# Searching crystals that contain oxygen for a target elastic constant C11

This search goes through 8 crystals that contain oxygen to find one with an elastic constant C11 of 577 GPa within 20 GPa. Candidates are calculated one by one using AM05 in Quantum ESPRESSO.

Earlier calculations give the volume per atom for each of the candidates, as listed below.

```
candidate	structure	volume per atom (Å³)
SrO	rock salt	16.93
CdO	rock salt	13.11
LuYO3	P3m1	12.70
ZrO2	fluorite	10.83
HfO2	fluorite	10.64
TiO2	fluorite	9.08
WO3	P4/nmm	14.05
TiCO4	F-43m	16.37
```

Among crystals that contain oxygen, a larger volume per atom mostly goes with a lower elastic constant C11, according to earlier results. That helps us decide which candidate to try.

First we calculate LuYO3 and get 265 GPa.

We are below the target. The next crystal, TiO2, has a smaller volume per atom (9.08 Å³) and gives 635 GPa.

We are above the target. The next crystal, HfO2, has a larger volume per atom (10.64 Å³) and gives 579 GPa.

This is the one we were looking for, found after three runs.